Here is how I searched 9 films that contain barium for an electron affinity of 2.5 eV, to within 0.1 eV. Each candidate was calculated separately with rev-vdW-DF2 in CP2K. The crystal structures I started from were relaxed with PBEsol.

Earlier calculations give the band gap for each candidate, as follows:

| candidate | crystal structure | film | band gap (eV) |
|---|---|---|---|
| Ba2Cu2O3(100) | – | 13 Å, Ba at the surface | 1.742 |
| BaCu2PbO3(100) | – | 13 Å, Pb at the surface | 1.049 |
| BaO(001) | rock salt | 8.4 Å | 1.742 |
| BaCu2S2(100) | I4/mmm | 7.7 Å | 0.424 |
| BaS2(010) | C2/c | 9.4 Å | 1.704 |
| BaCaCu2O3(100) | – | 13 Å, Ca at the surface | 1.581 |
| BaSrCu2O3(100) | – | 13 Å, Sr at the surface | 1.638 |
| BaAl2Te4(100) | I422 | 8.5 Å | 1.994 |
| Ba3In2O6(101) | I4/mmm | 12.4 Å | 0.983 |

The choice was guided by earlier results on films that contain barium: those with a larger band gap mostly have a smaller electron affinity. I started with Ba3In2O6(101), whose electron affinity came out at 3.7 eV. That was too high. I tried Ba2Cu2O3(100) next, with a band gap of 1.742 eV, which is larger, and found 2.0 eV. Following a straight line through the last two results, the target lies at a band gap of about 1.519 eV. The nearest crystal left is BaCaCu2O3(100) (1.581 eV), and its result was 2.8 eV. A linear estimate from the two latest results gives a band gap near 1.641 eV. I picked BaSrCu2O3(100), whose band gap of 1.638 eV is closest, and found 2.5 eV. So this one fits, and I did not need to look further.